### Which pressure brings BaSe (rock salt) to the target mean nearest-neighbour distance?

At which pressure does the mean nearest-neighbour distance of BaSe (rock salt) come to 3.300 Å, within 0.003 Å? We answer this with AM05 calculations in Quantum ESPRESSO. Calculations are only available at the following settings: 0, 0.5, 1 and 2 GPa.

To begin with, we calculate at 2 GPa and get 3.247 Å. With the value too low at this point, the physics helps: pressure usually brings the atoms closer together. Following that, the next setting is 1 GPa, which gave 3.272 Å. A straight line through the last two runs reaches the target at about −0.12 GPa. The nearest available setting is 0 GPa, which gives 3.299 Å. This meets the target of 3.300 Å within the tolerance, so no further runs are needed.